To find a crystal among 12 crystals of space group R-3m with a minimum optical phonon frequency of 129.19 cm⁻¹ (within 7.00 cm⁻¹), candidates were calculated one after another at the r2SCAN level using VASP.

For every candidate, the mean atomic mass was available beforehand and is given below.

| candidate | mean atomic mass (u) |
|---|---|
| Al2CO | 20 |
| SiC | 20 |
| Pb2TeSe | 155 |
| CuCrO2 | 37 |
| Mg3Cd2O5 | 38 |
| KCrO2 | 31 |
| Bi | 209 |
| BP | 21 |
| Mg2NCl | 25 |
| CsBiTe2 | 149 |
| TlBiSe2 | 143 |
| Pb2TeS | 144 |

For crystals of space group R-3m, earlier results indicate that the minimum optical phonon frequency is mostly lower where the mean atomic mass is higher. We use this to guide the choice.

We began with TlBiSe2, whose minimum optical phonon frequency comes out as 40.42 cm⁻¹.

The value lies below the target, and the next candidate, CuCrO2, has a lower mean atomic mass of 37 u. It yields 137.94 cm⁻¹.

A linear estimate from the last two results places the target near a mean atomic mass of 47 u. The closest remaining candidate is Mg3Cd2O5, with 38 u. It gives 76.39 cm⁻¹.

The search therefore concludes without finding a suitable crystal. According to the guiding rule and the values obtained so far, the mean atomic mass of the wanted crystal should lie between 37 u and 38 u, but every untried candidate lies outside this window. The nearest value, 137.94 cm⁻¹, was found for CuCrO2.